Our task is to find the strain along [010] under uniaxial stress that brings the effective hole mass of Li5PS4Cl2 (Amm2) to 1.05 mₑ, within 0.02 mₑ. Each trial is a calculation with LDA, run in GPAW 26.7.0. These results rest on structures relaxed with PBEsol, which is another method than the one used here. Runs can only be made at -4.5, -3, -1.5 and 0 %.

A first calculation at 0 % gives 1.35 mₑ. The first setting tried was the outermost one available. The value it produced was too high. Only one direction is left open. The next run uses -3 % and returns 1.12 mₑ. The last two runs define a straight line. It meets the target at about -3.9 %, so we take the nearest setting, -4.5 %. The result is 1.04 mₑ. We are now within the tolerance, and the search is complete.